Search over share of Mg replaced by Zn for a target band gap of MgSiO3 (C2/c)

The share of Mg replaced by Zn giving a band gap of 4.6 eV ± 0.1 eV for MgSiO3 (C2/c) is sought. Runs are made with PBEsol in VASP. Runs are possible only at the following settings: 0, 25, 50, 75 and 100 %.

Run 1, at 75 %: 3.7 eV. Too low, but one run does not show which way to go. At 100 %, 3.4 eV is obtained. By a straight line through the two latest results, the target lies at about 0 %. The run at 0 %, nearest to it, gives 4.6 eV. The result lies within the tolerance of the target, so the search was ended after three runs.